Which pressure gives SnO2 (rutile) a density of 7.146 g/cm³, within 0.030 g/cm³? We find out by calculation with PBEsol in SIESTA 5.4.2. Runs are available only at 0, 5, 10 and 15 GPa.

First run: at 0 GPa, the result is 6.637 g/cm³. So far the value is too low. We know that pressure raises the density. The search therefore moves to 5 GPa. The result is 6.825 g/cm³.

By a linear estimate, the target lies at about 13.5 GPa. The nearest setting available is 15 GPa, which yields 7.142 g/cm³. The target was 7.146 g/cm³. This result lies within the tolerance, so we stop after three runs.